# Finding the biaxial strain in the (0001) plane that gives ZrHf2Se5S (P3m1) a chosen maximum zone-centre phonon frequency without LO shift

We searched for the biaxial strain in the (0001) plane that gave ZrHf2Se5S (P3m1) a maximum zone-centre phonon frequency without LO shift of 320.1 cm⁻¹, within 1.0 cm⁻¹. The calculations used PBE+D3(BJ) in the unnamed code. Runs were possible only at -1.6, -0.8, 0, +0.8 and +1.6 %.

At 0 %, the first run gave 313.7 cm⁻¹. That was too low. One run did not show which way to go, so we tried −1.6 %. It gave 322.6 cm⁻¹. The linear estimate from the last two runs was about −1.15 %. The nearest setting we could use was −0.8 %. There the value was 319.5 cm⁻¹. This lay within the tolerance of the target, so we stopped.

The table below lists all runs in the order they were made.

```
strain (%),"max. phonon at Γ, no LO shift (cm⁻¹)"
0,313.7
-1.6,322.6
-0.8,319.5
```